I look for the strain along [010] under uniaxial stress at which the volume per atom of CsSrBr3 (Pnma) comes to 39.25 Å³, within 0.02 Å³, using PBEsol in GPAW. Runs were possible only at -2.25, -1.5, -0.75 and 0 %, so the answer is limited to these settings.

The first run, at 0 %, gives 39.58 Å³. The value so far is too high. Since stretching a crystal usually gives it more volume, I moved to -0.75 %, which gave 39.44 Å³.

Drawing a straight line through the last two results, I expect the target at about -1.77 %. At -1.5 %, the nearest setting, I get 39.32 Å³. From a straight line through the last two points, the target should lie at about -1.94 %. The closest setting I can use is -2.25 %, and it gives 39.24 Å³. This falls within the tolerance, so I ended the search.

For reference, here are all of these runs in the order in which I carried them out.

| strain (%) | volume per atom (Å³) |
|---|---|
| 0 | 39.58 |
| -0.75 | 39.44 |
| -1.5 | 39.32 |
| -2.25 | 39.24 |